Finding the pressure that gives Hf2Pb2N3F3 (Pmmm) a target change in volume per atom

The question here is at which pressure the change in volume per atom of Hf2Pb2N3F3 (Pmmm) reaches -9.857 %, within 0.300 %. We answer it with PBE calculations in the unnamed code. Only the following settings are available for runs: 4, 8, 12 and 16 GPa.

To begin, we calculate at 4 GPa. The result is -3.044 %. With the first run at the end of the range already too high, every remaining candidate lies on one side. The workflow picks 12 GPa and obtains -7.981 %. Going by a straight line through the two latest results, the target should be at roughly 15.0 GPa. So we take 16 GPa, the nearest available, and obtain -10.041 %. This meets the target within the tolerance. The search took three runs in total.